For YScGaN3 (P3m1), the band gap is to be brought to 0.640 eV, within 0.004 eV, by varying the biaxial strain in the (0001) plane. Calculations with LDA in CP2K supply the values. All structures had been relaxed with PBEsol before these calculations. Only the settings -2.25, -1.5, -0.75 and 0 % can be computed.

Starting at -2.25 %, the calculation returns 0.608 eV.

A value too low at the extreme setting leaves settings on one side only. Of these, -1.5 % comes next. Its result is 0.642 eV. This is within the tolerance, and the search ends.